Here 13 crystals that contain oxygen are screened for an electronic permittivity of 9.7, with a tolerance of 0.1, by calculating one candidate after the other with PBEsol in VASP.

For each candidate, the band gap is known from previous calculations and is shown below.

```
candidate            structure  band gap (eV)
Ba2YSbO6                 Fm-3m          3.904
TiSnPb2O6                 Imm2          2.561
NaLi3O2                  Pn-3m          3.819
MgO                  rock salt          4.650
CaLaAlO4                  I4mm          3.003
TiGeO3        cubic perovskite          2.019
NaLiZrMoO6                  R3          2.397
AcBrO                   P4/nmm          3.948
BaSc2TiO6                 Imm2          2.739
Zr2HfTiO8                  P-1          2.491
Ba2BiSbCl2O4              Amm2          2.954
CsNO3                      R3m          3.179
BaWO4                   I4_1/a          4.611
```

Earlier results for crystals that contain oxygen show that those with a larger band gap mostly have a lower electronic permittivity, which helps guide the choice of the next candidate. The first candidate is NaLi3O2, and its electronic permittivity comes out at 3.0. The result is too low, so a crystal whose band gap is smaller comes next. That is TiGeO3 (2.019 eV), which gives 9.7. That matches the target of 9.7, and the search ends after two runs.